We want to know the share of Ga replaced by Sc at which ZnGa2O4 (spinel) has a maximum zone-centre vibration frequency of 637 cm⁻¹, to within 4 cm⁻¹. The runs below were done with r2SCAN+D3(BJ) in the unnamed plane-wave code. Keep in mind that runs exist for 0, 25, 50, 75 and 100 % only.

The first run, at 0 %, gives 717 cm⁻¹. The first run was made at an extreme setting, and the result was above the target. Only one side of the range is left to try. With 50 % the value is 679 cm⁻¹.

We are closer but not yet there, so the next run goes further, to 75 %, and gives 661 cm⁻¹. The value moved toward the target, though not far enough. A run further on, at 100 %, gives 640 cm⁻¹. That is close enough to the target of 637 cm⁻¹, and the search ends after four runs.